The pressure required for CoNi2B3 (C2/m) to have a lattice parameter c of 8.9249 Å, within a tolerance of 0.0030 Å, is found through a series of PBEsol calculations in VASP 6.6.1. Runs can be carried out at 0, 1.5, 3 and 6 GPa, and at no other setting.

The first run, at 6 GPa, gives 8.8701 Å. The value obtained so far is too low. Since pressure usually shortens the lattice parameters, the next run uses 3 GPa, which gives 8.8978 Å. A straight line through the last two runs reaches the target at about 0.1 GPa. The nearest available setting is 0 GPa, which gives 8.9269 Å. The result therefore matches the target of 8.9249 Å within the tolerance, and no further runs are needed.

The table below collects the runs described above in chronological order.

```
pressure (GPa),c (Å)
6,8.8701
3,8.8978
0,8.9269
```